**KSbN2O8 (R-3): setting the density by biaxial strain in the (0001) plane**

The question is which biaxial strain in the (0001) plane brings the density of KSbN2O8 (R-3) to 3.50 g/cm³, within 0.01 g/cm³. Calculations with PBE in Quantum ESPRESSO answer it. The set of possible settings is limited to -3, -1.5, 0, +1.5 and +3 %.

The first run, at 0 %, gives 3.55 g/cm³. The value so far is too high. It is known that stretching a crystal usually lowers its density. This points to +3 %. The run there gave 3.45 g/cm³.

The linear estimate from the last two runs is about +1.5 %. The closest setting on offer is +1.5 %. The result is 3.50 g/cm³. This is close enough to 3.50 g/cm³. The search is complete.

All runs appear below in the order in which they were made.

| strain (%) | density (g/cm³) |
|---|---|
| 0 | 3.55 |
| 3 | 3.45 |
| 1.5 | 3.50 |